## A search among crystals of space group Pm that contain oxygen for a chosen formation energy

Among 13 crystals of space group Pm that contain oxygen, a crystal with a formation energy of -3.5191 eV/atom, within 0.1000 eV/atom, was sought. Candidates were calculated one after another with PBEsol in GPAW 26.7.0.

For each candidate, the mean nearest-neighbour distance from earlier calculations is collected in the table below.

| candidate | mean nearest-neighbour distance (Å) |
|---|---|
| CuSbTe2O8 | 1.902 |
| Ag2H2SO | 1.545 |
| Mg2Ge3Sn3O8 | 2.016 |
| BaSrTe2O6 | 2.033 |
| HfTi2GeO8 | 1.842 |
| Zr3HfO8 | 2.083 |
| CuSbSe2O8 | 1.740 |
| K2Y2SO3 | 2.451 |
| Ag2TeH2O | 1.621 |
| CaHfTiPbO6 | 2.018 |
| KNaH2O2 | 1.461 |
| CuSbS2O8 | 1.582 |
| MgZn2CdO4 | 1.990 |

For crystals of space group Pm that contain oxygen, a larger mean nearest-neighbour distance had mostly coincided with a lower formation energy in earlier results, so candidates were selected with this in mind.

Starting with CuSbSe2O8, the formation energy was found to be -0.6785 eV/atom.

The result was too high. A candidate with a larger mean nearest-neighbour distance was therefore chosen, Zr3HfO8 at 2.083 Å, and it gave -3.5349 eV/atom.

The search therefore ended with this crystal, which came within the tolerance of the target.